ZnO (zinc blende): the pressure required for a prescribed minimum direct gap

Calculations at the PBEsol level in Quantum ESPRESSO were used to locate the pressure at which ZnO (zinc blende) attains a minimum direct gap of 0.617 eV, to within 0.005 eV. Runs can be carried out only at 0, 5, 10 and 15 GPa, with no intermediate settings.

A first calculation at 10 GPa gives a value of 0.695 eV.

This exceeds the target, so a second run at 0 GPa was needed to see which way to proceed, and it gives 0.617 eV.

With this result inside the tolerance, the search stops, having taken two runs in total.